The runs below search 11 crystals of four elements for one whose volume per atom is 12.264 Å³, allowing 0.700 Å³ either way. Each run covers one candidate and uses r2SCAN in VASP. The following table shows the mean atomic mass of all candidates, known in advance.

```
candidate    structure  mean atomic mass (u)
Al2InBSb4         P3m1                  83.3
NaLaTi2O6       P4/mmm                  35.4
Ag4WMoO8         F-43m                  59.9
AlCd2AgSe4        Amm2                  84.4
LaTaSn2O6        Fm-3m                  65.3
Y2ScGaN4          R-3m                  43.6
CaZrAl2O6          R32                  28.1
Mg2ZrPbO6        Fm-3m                  44.3
Rb2SnBr4Cl2     I4/mmm                  75.6
TaW2MoSi8         P2/m                  72.4
Zr3Hf4TiO4          Cm                  91.6
```

Within crystals of four elements, previous results show a link between the two properties: a higher mean atomic mass mostly means a larger volume per atom. The next candidate is chosen with this in mind.

For the first candidate, Zr3Hf4TiO4, the calculation gives 15.150 Å³. To bring the result down, the search picks a crystal with a lower mean atomic mass: AlCd2AgSe4 (84.4 u). It gives 27.113 Å³. AlCd2AgSe4 did not follow the rule of thumb: its result lies further from the target. The mean atomic mass is therefore not all that matters. The search goes on. To bring the result down, the search picks a crystal with a lower mean atomic mass: Y2ScGaN4 (43.6 u). It gives 12.510 Å³. It matches the target of 12.264 Å³, so the search ends here.